Screening crystals of space group I-43m by density

The question is which of 9 crystals of space group I-43m has a density of 2.772 g/cm³, to within 0.100 g/cm³. We answer it with PBE calculations in VASP, one candidate at a time. The following table gives the mean atomic mass of each candidate, available before the search.

| candidate | mean atomic mass (u) |
|---|---|
| Mo3Si4 | 57 |
| BAs | 43 |
| Cd7S | 102 |
| CaO | 28 |
| Al4Cu | 34 |
| Si4N | 25 |
| ZnS | 49 |
| GeBr4 | 78 |
| CdS | 72 |

In earlier results for crystals of space group I-43m, the density is mostly higher where the mean atomic mass is higher. This guides which candidate we examine next.

1. We start with Mo3Si4, whose density comes out at 6.082 g/cm³.
2. Since the result is too high, the next candidate has a lower mean atomic mass. For Si4N (25 u), we obtain 2.764 g/cm³.

This crystal meets the requirement, and no further candidates need checking.